The aim is to find the biaxial strain in the (0001) plane that brings the strain normal to the plane of Cd4Te3Se (P3m1) to 0.80 %, to within 0.20 %. Calculations use r2SCAN in VASP. Runs can only be done at -2, -1, +1 and +2 %.

We start at −2 % and obtain 1.66 %. Next comes +1 %, chosen because a crystal that is stretched in a plane usually gets thinner across it and the value so far is too high. This run gives −0.78 %. A straight line through the last two runs reaches the target at about −0.9 %. The nearest available setting is −1 %, which gives 0.83 %. Since this falls within the tolerance, no further run is needed.